The biaxial strain in the (001) plane at which the in-plane stress of HfNi2Si2 (I4/mmm) attains -3.2 GPa, within 0.3 GPa, was located by means of PET-OMat-S calculations in UPET. Runs are available at -1.6, -0.8, +0.8 and +1.6 % and at no other settings.

An initial calculation at +0.8 % returned 1.0 GPa. It is known that more stretching needs more tensile stress. With the current value too high, the search moved to -0.8 %, where the result was -1.4 GPa. A linear estimate based on the last two runs places the target near -2.00 %. We therefore calculated at -1.6 %, the closest available setting, and obtained -3.1 GPa. The result is within the tolerance, and no further runs were needed. In total the search took three runs.